The question addressed is at which biaxial strain in the (001) plane the density of Si2Sn (I-4m2) comes to 4.07 g/cm³, within 0.01 g/cm³. It is answered with PBEsol calculations in VASP. Runs are restricted to -2.25, -1.5, -0.75 and 0 %.

A value of 3.96 g/cm³ results from the initial run at 0 %. The value obtained so far is too low. Since stretching a crystal usually lowers its density, -0.75 % was run next, and 4.00 g/cm³ was obtained.

A straight line through the last two runs reaches the target at about -2.06 %. The nearest available setting, -2.25 %, gives 4.07 g/cm³. This lies within the tolerance of the target, and the search is stopped here.